For PtSi (Pnma), the biaxial strain in the (001) plane is changed until the density is 13.00 g/cm³, within 0.03 g/cm³. All runs are done with PBEsol in VASP 6.6.1. Only the values -4.5, -3, -1.5 and 0 % can be sampled in the calculations.

We start at 0 %. The result is 12.44 g/cm³. The value is too low at this point. We moved to -3 %, since stretching a crystal usually lowers its density. The new value is 12.81 g/cm³. The last two runs, joined by a straight line, point to about -4.5 %. At -4.5 %, the nearest available setting, the result is 12.98 g/cm³. This result lies close enough to the target of 13.00 g/cm³. The search stops after three runs.